Determination of the pressure that yields a prescribed mean nearest-neighbour distance in RhRu (C2)

At which pressure does the mean nearest-neighbour distance of RhRu (C2) come to 2.619 Å, within 0.002 Å? This is determined below with r2SCAN in VASP. The settings considered here are restricted to 0, 4, 8, 12 and 16 GPa.

At 0 GPa, a value of 2.648 Å is obtained.

It is known that pressure usually brings the atoms closer together. With the current value too high, the calculation was therefore repeated at 4 GPa, which yielded 2.637 Å.

From a straight line through the two most recent results, the target is expected at about 10.5 GPa. The run is made at 12 GPa, the nearest available setting, and gives 2.618 Å.

With this value, the target of 2.619 Å is met within the tolerance, so the search was ended after three runs.